Finding the strain along [001] under uniaxial stress that gives ScTi4TaGa8 (C2/m) the wanted density

The question here is at which strain along [001] under uniaxial stress the density of ScTi4TaGa8 (C2/m) reaches 6.962 g/cm³, within 0.006 g/cm³. I answer it with calculations using PBE in GPAW. The setup allows runs at -3, -2, -1 and 0 %, with no settings in between or beyond these.

I start at 0 %, which gives 6.945 g/cm³. So far the result is too low. It is known that stretching a crystal usually lowers its density. That points to -2 % as the next setting, and it gives 7.009 g/cm³.

Linearly, the last two runs point to about -0.5 %. The run at -1 %, as close as the settings allow, gives 6.977 g/cm³. The available settings do not allow a result within the tolerance of the target. The two neighbours -1 % and 0 % bracket the target of 6.962 g/cm³, but both miss it. The better of them is -1 %, with 6.977 g/cm³. Drawing a straight line between their results, the target is reached at about -0.5 %.